# Choosing the biaxial strain in the (0001) plane to tune the density of LaAuGe (P6_3mc)

Using SIESTA and PBE, we sought the biaxial strain in the (0001) plane at which the density of LaAuGe (P6_3mc) comes to 9.32 g/cm³, with a tolerance of 0.01 g/cm³. No setting other than -1.5, -0.75, 0, +0.75 and +1.5 % can be run.

A first calculation at -1.5 % yields 9.41 g/cm³. So far the result is too high, and stretching a crystal usually lowers its density. The search therefore moves to 0 %, with 9.31 g/cm³.

That is within tolerance, so no further run is needed. The search took two runs. By interpolation, the value 9.32 g/cm³ itself lies at about -0.150 %.